This entry searches for the pressure at which HfSn3F10 (Pmmm) has a mean nearest-neighbour distance of 2.31 Å, within 0.01 Å. All runs use PBE in VASP 6.6.1. Runs are available only at 0, 3, 6, 9 and 12 GPa.

Starting at 0 GPa gives 2.33 Å.

The value so far is too high. Since pressure usually brings the atoms closer together, the next setting is 3 GPa. It gives 2.31 Å.

This is within the tolerance. The search ends.